The aim was to identify, among 8 crystals that contain aluminium, a crystal whose formation energy equals -2.21 eV/atom to within 0.08 eV/atom. Calculations at the SevenNet-0 level were run with SevenNet 0.13.0 for one candidate at a time.

The volume per atom of each candidate is known from earlier calculations and is listed below.

\begin{tabular}{lrr}
\hline
candidate & structure & volume per atom (Å³) \\
\hline
Y2TiAlO6 & Fm-3m & 11.0 \\
BaAl2SnO6 & P4/mmm & 11.2 \\
Al3Cu2 & P-3m1 & 14.9 \\
LiZr2AlO6 & P4/mmm & 13.6 \\
CeAl2Ga2 & I4/mmm & 19.8 \\
V6AlSn & Pm-3 & 14.6 \\
Al2PN & R-3m & 11.7 \\
Ti4Al2CN & P-3m1 & 13.6 \\
\hline
\end{tabular}

For crystals that contain aluminium, it was found earlier that the formation energy is mostly higher where the volume per atom is larger. This trend is used in selecting candidates. The first candidate was V6AlSn, for which a formation energy of -0.10 eV/atom was obtained. Since the last result was too high, a candidate with a smaller volume per atom was taken. For BaAl2SnO6 (11.2 Å³), -2.26 eV/atom was obtained. The target of -2.21 eV/atom is thus met within the tolerance, and the search is concluded after two runs.